**Locating a target minimum direct gap among crystals that contain oxygen**

The task is to pick, from 14 crystals that contain oxygen, a crystal with a minimum direct gap of 1.71 eV within 0.10 eV. We calculate the minimum direct gap with PBE in Quantum ESPRESSO, one candidate at a time. For each candidate the formation energy is already known from earlier calculations. These values are collected below.

| candidate | structure | formation energy (eV/atom) |
|---|---|---|
| TiSi2SnO8 | Pmmm | −2.272 |
| Zr3HfO8 | P2 | −3.406 |
| Ba3HfTi2O9 | Pmm2 | −3.171 |
| Hf2SiGeO8 | I-4 | −2.802 |
| Ba3BPO7 | P6_3mc | −2.814 |
| VBi2AsO8 | I-4 | −1.598 |
| Ca2TiSnO6 | Amm2 | −2.596 |
| ZnSn5O6 | Cm | −1.224 |
| ZrO2 | P4_2/nmc | −3.402 |
| RbHg2BO3F2 | R32 | −1.514 |
| TiGeO4 | P-42_1m | −2.271 |
| LiNO3 | R-3c | −0.938 |
| Mg3BeO4 | Cm | −2.549 |
| Ba3Ti2SnO9 | P4/mmm | −2.770 |

Since earlier results for crystals that contain oxygen show that a higher formation energy mostly goes with a smaller minimum direct gap, this trend serves as a guide in the search. The search opens with Ca2TiSnO6, whose minimum direct gap is 3.28 eV. The value lies above the target, so the next candidate should have a higher formation energy. We choose RbHg2BO3F2 (−1.514 eV/atom) and obtain 1.67 eV. The result agrees with 1.71 eV within the tolerance, so this is the crystal that was sought.